Among 11 crystals that contain indium, one is sought whose minimum direct gap equals 4.1 eV within 0.1 eV. The candidates are calculated one after the other with PBE in GPAW. Prior to the calculations, each crystal structure had been relaxed with PBEsol.

The following table gives the mean atomic mass of all candidates, as known beforehand.

| candidate | structure | mean atomic mass (u) |
|---|---|---|
| GaInP2 | P-4m2 | 62 |
| Sc2GaInO6 | P-6m2 | 37 |
| InCuO2 | R-3m | 53 |
| GaInP2 | P3m1 | 62 |
| In2AsP | P3m1 | 84 |
| Ga2InP3 | I-4m2 | 58 |
| Ga4InP5 | I-4 | 55 |
| AlGa2InAs4 | Pm | 73 |
| KInP2O7 | C2 | 30 |
| ZnIn2O4 | Pnma | 51 |
| ZnIn2Te2Se2 | C2 | 101 |

Among crystals that contain indium, the minimum direct gap has in earlier results mostly fallen as the mean atomic mass rises, and the search is guided accordingly.

1. The search begins with Ga2InP3. Its minimum direct gap is calculated to be 1.3 eV.
2. As the value falls short of the target, the next candidate should have a lower mean atomic mass. This is KInP2O7, at 30 u, which gives 4.1 eV.

This crystal therefore satisfies the condition, and the search ends after two runs.